A survey of crystals that contain aluminium for a prescribed density

To find a crystal with a density of 4.2 g/cm³, within 0.1 g/cm³, among 11 crystals that contain aluminium, the candidates are calculated successively with PBE in the unnamed plane-wave code. The mean atomic mass of each candidate, already known, is listed in the following table.

\begin{tabular}{lrr}
\hline
candidate & structure & mean atomic mass (u) \\
\hline
Al3BN2 & P4\_2/mnm & 20 \\
RbAl3 & Fm-3m & 42 \\
Al2GaSb3 & P6/mmm & 81 \\
Al2H & R-3m & 18 \\
Al3Si2I & Amm2 & 44 \\
Al5As & Pmm2 & 35 \\
AlPt & P2\_13 & 111 \\
Al3As2 & Pn-3m & 46 \\
Al2Cl3 & R-3c & 32 \\
AlH7 & P4mm & 4 \\
La3Al4As & Pm-3m & 75 \\
\hline
\end{tabular}

For crystals that contain aluminium, earlier results suggest that a higher mean atomic mass usually accompanies a higher density, and the candidates are chosen with this in mind.

1. AlH7 is calculated first and gives 0.6 g/cm³.
2. To raise the result, the search moves to a higher mean atomic mass, selecting Al3Si2I (44 u). The value obtained is 3.1 g/cm³.
3. This result is too low, so a crystal with a higher mean atomic mass is taken next: Al3As2, with a mean atomic mass of 46 u. It gives 3.3 g/cm³.
4. The result lies below the target. A candidate with a higher mean atomic mass is therefore selected, namely La3Al4As, at 75 u, and its calculation yields 4.2 g/cm³.

This identifies the crystal sought, and the search concludes after four runs.